## Finding the pressure that gives AgW3 (Cmmm) its wanted lattice parameter a

Calculations with PBEsol in VASP tell us at which pressure the lattice parameter a of AgW3 (Cmmm) equals 3.1774 Å within 0.0005 Å. The available runs use 0, 1.5, 3 and 4.5 GPa, and nothing lies in between.

The search begins at 0 GPa, which gives 3.1845 Å. So far the value is too high. We know that pressure usually shortens the lattice parameters. This points to 1.5 GPa as the next setting, and it yields 3.1809 Å. A straight line through the last two runs reaches the target at about 3.0 GPa. The nearest available setting is 3 GPa, and it gives 3.1773 Å. This lies within the tolerance, so the search stops after three runs.